SiO2 (rutile) and thickness of a film with (100) faces: a step-by-step search for a wanted mean nearest-neighbour distance

The task is to find the thickness of a film with (100) faces at which SiO2 (rutile) has a mean nearest-neighbour distance of 1.713 Å, give or take 0.001 Å. We use non-SCC DFTB in DFTB+ and try one setting after another. Only 6.3, 8.4, 10.5 and 12.6 Å are available as settings for the runs, and any answer must be chosen from among them.

A first run at 10.5 Å gives us 1.722 Å. That lies above the target, and one run alone cannot tell us the direction. A second run at 8.4 Å gives 1.714 Å. That result is close enough to the target, 1.713 Å, and the search ends after two runs.